Among 8 crystals of three elements, one with a density of 3.20 g/cm³, within 0.20 g/cm³, is sought. Calculations with r2SCAN+D3(BJ) in VASP are run one candidate at a time. The following table lists the candidates with their mean atomic mass, known beforehand.

```
candidate,mean atomic mass (u)
MnAl2O4 (spinel),24.7
KMgF3 (cubic perovskite),24.1
Si8HC8 (Pm),18.9
HfMoC2 (P4/mmm),74.6
H11NO4 (P1),5.6
H13O6F (P1),6.4
BaTiO3 (R3m),46.6
Ge2Sb2Te5 (P-3m1),114.1
```

We choose candidates using a trend in earlier results for crystals of three elements. In these, the density is mostly higher when the mean atomic mass is higher. We start with H13O6F, which gives 0.99 g/cm³. This is too low, so the next candidate has a higher mean atomic mass: MnAl2O4, with 24.7 u. It gives 4.22 g/cm³. A straight line through the last two results puts the target at a mean atomic mass of about 18.9 u. Of the candidates left, Si8HC8 comes nearest, with 18.9 u. It gives 3.23 g/cm³. This matches the target of 3.20 g/cm³. The search stops with this crystal.